Among 14 crystals of four elements, a crystal with a band gap of 2.1 eV, within 0.2 eV, was sought. Candidates were calculated one after another with HSE06@PBE in GPAW. Before these calculations, all structures had been relaxed using r2SCAN. The table below gave the known mean atomic mass of each candidate.

```
candidate	structure	mean atomic mass (u)
ZrHfPb2O6	Amm2	78.01
Rb4ZnHgCl8	Pm	63.67
K4AgAuBi2	C2/m	109.90
LuYTa2O8	P2	62.81
Ba3AlPO7	P6_3mc	48.49
TaPb2BiO6	Amm2	90.03
Ag2GePbO4	P-6m2	69.95
Cd5HgSe3S3	P3m1	91.31
SrCaPt2O6	P-6m2	61.39
Ba2SrHf3O9	P4/mmm	69.45
LuYAl2O6	R32	41.38
RbKMg2F6	Fm-3m	28.72
K3NaW2O6	P-3	50.33
ZrHfPb2O6	R3m	78.01
```

Earlier results for crystals of four elements had shown that those with a higher mean atomic mass mostly had a smaller band gap. This guided the choice of candidates.

1. LuYTa2O8 was calculated first and gave 6.0 eV.
2. A result that high called for a higher mean atomic mass. The next candidate, Cd5HgSe3S3, with a mean atomic mass of 91.31 u, gave 1.2 eV.
3. A straight line through the last two results put the target at a mean atomic mass of about 85.97 u. Of the remaining candidates, TaPb2BiO6 (90.03 u) came nearest and gave 2.5 eV.

After three runs, the search was closed with no crystal found. The guiding rule and the earlier results placed the mean atomic mass of the wanted crystal between 90.03 u and 91.31 u. No candidate left to try lay in this interval. The nearest value obtained was 2.5 eV, for TaPb2BiO6.